For 12 crystals that contain nitrogen, the mean nearest-neighbour distance is calculated successively with SevenNet-l3i5 in SevenNet until one is found with a value of 1.5592 Å, within 0.0200 Å.

The mean atomic mass of each candidate is already known and is listed in the following table.

```json
[
  {"candidate": "TiPbN2", "structure": "R-3m", "mean atomic mass (u)": 70.77},
  {"candidate": "HfTaCN", "structure": "P3m1", "mean atomic mass (u)": 96.36},
  {"candidate": "ZrTi4N5", "structure": "Immm", "mean atomic mass (u)": 35.27},
  {"candidate": "Hf2NbAlN4", "structure": "I-4m2", "mean atomic mass (u)": 66.61},
  {"candidate": "Al3As3N8", "structure": "Pm", "mean atomic mass (u)": 29.84},
  {"candidate": "Sc2AlInN4", "structure": "Pmm2", "mean atomic mass (u)": 35.97},
  {"candidate": "ZrTi2Cr2N5", "structure": "R3m", "mean atomic mass (u)": 36.10},
  {"candidate": "Nb2WCN2", "structure": "P-6m2", "mean atomic mass (u)": 68.28},
  {"candidate": "TaV2N3", "structure": "P-3m1", "mean atomic mass (u)": 54.14},
  {"candidate": "BC2N", "structure": "Pmm2", "mean atomic mass (u)": 12.21},
  {"candidate": "Ga4P3N", "structure": "P-43m", "mean atomic mass (u)": 48.23},
  {"candidate": "YSc2In2N5", "structure": "C2/m", "mean atomic mass (u)": 47.85}
]
```

Prior results for crystals that contain nitrogen suggest that the mean nearest-neighbour distance is mostly larger where the mean atomic mass is higher, and the search makes use of this relation. Starting with Nb2WCN2, the calculated mean nearest-neighbour distance amounts to 2.1852 Å. The value lies above the target. The next candidate is therefore BC2N, with a lower mean atomic mass of 12.21 u, and its calculation yields 1.5515 Å. The value lies within the tolerance of the target, and the crystal sought has been identified after two runs.